## On the strain along [0001] under uniaxial stress required for a prescribed mean nearest-neighbour distance of Ga2In2SbAs3 (R3m)

At which strain along [0001] under uniaxial stress does the mean nearest-neighbour distance of Ga2In2SbAs3 (R3m) attain 2.5376 Å, within a tolerance of 0.0010 Å? This question is addressed by PBEsol calculations in VASP. Calculations could be carried out only at -1.5, -0.75, 0, +0.75 and +1.5 %.

At 0 %, the first result is 2.5440 Å. The value obtained so far is too high. Since stretching a crystal usually moves its atoms apart, the next run used -1.5 %, which gave 2.5318 Å. A linear estimate from the last two runs gives about -0.79 %. The nearest setting that can be used is -0.75 %, yielding 2.5378 Å. This value lies within the tolerance, and the search therefore ends after three runs.

The table below lists each of the runs discussed, in the order of execution.

```
strain (%)  mean nearest-neighbour distance (Å)
0                                        2.5440
-1.5                                     2.5318
-0.75                                    2.5378
```